The aim is to find the pressure at which the volume per atom of Bi (R-3m) reaches 31.295 Å³, to within 0.100 Å³. This is answered with LDA calculations in CP2K 2026.2. Only the settings 0, 1, 2 and 4 GPa are available for these runs.

Starting at 2 GPa yields 32.416 Å³. The value so far is too high. Since pressure lowers the volume per atom, the next setting lies on the side this indicates, and 4 GPa gives 31.283 Å³. That lies within tolerance of the target of 31.295 Å³, and the search stops after two runs.